The aim of this search is the biaxial strain in the (001) plane that brings the in-plane stress of Al3NiAg2 (P4/mmm) to −1.1 GPa within 0.1 GPa. All runs use PET-OMat-S in UPET. For this question I am limited to the settings -1.5, -0.75, +0.75 and +1.5 %, and I cannot place runs between them.

At +1.5 % I get 1.2 GPa. The value so far was too high. Since more stretching needs more tensile stress, I moved to −0.75 %, on the side this points to, and obtained −0.5 GPa. A straight line through the last two runs reaches the target at about −1.54 %. The nearest available setting is −1.5 %, which gives −1.1 GPa. This result lies within the tolerance, and I ended the search at this point.